# Matching a target minimum direct gap among crystals that contain cadmium

The search covers 11 crystals that contain cadmium. The goal is a minimum direct gap of 1.47 eV, within 0.07 eV. Each candidate is calculated in turn with WC in Quantum ESPRESSO. Before these calculations, all crystal structures had been relaxed with r2SCAN. For all candidates the mean atomic mass is known in advance.

```
candidate	mean atomic mass (u)
MgCd2S3 (P6_3mc)	57.55
Zn2Cd2SeS3 (R3m)	66.34
CsCdF3 (cubic perovskite)	60.46
MgCd4Se5 (I-4m2)	86.88
CdCN2 (R-3m)	38.11
Cd5HgS6 (P3m1)	79.58
ZnCd2WN4 (Pc)	66.26
MgCdS2 (P3m1)	50.21
Mg4CdS5 (R3m)	36.99
SrCd2P2 (P-3m1)	74.88
Ba2CdN2 (I4/mmm)	83.02
```

Earlier results on crystals that contain cadmium give a trend. Where the mean atomic mass is higher, the minimum direct gap is mostly smaller. The choice of candidate follows it. The first candidate is MgCd4Se5. Its minimum direct gap comes out at 0.76 eV. This is below the target. A candidate with a lower mean atomic mass is needed, and SrCd2P2 (74.88 u) is chosen. It gives 0.60 eV. SrCd2P2 moved the result the wrong way despite its mean atomic mass. The mean atomic mass does not decide everything. The search continues. Since the result is too low, CsCdF3 is chosen next for its lower mean atomic mass of 60.46 u, and it gives 4.29 eV. Joining the last two results with a straight line gives a target mean atomic mass of about 71.48 u. Next is Zn2Cd2SeS3, the closest left at 66.34 u. It gives 0.35 eV. A linear estimate from the last two results gives a mean atomic mass of about 64.67 u. The nearest remaining candidate is ZnCd2WN4, with 66.26 u. Its result is 1.49 eV. This crystal is the one sought. No further candidates need checking.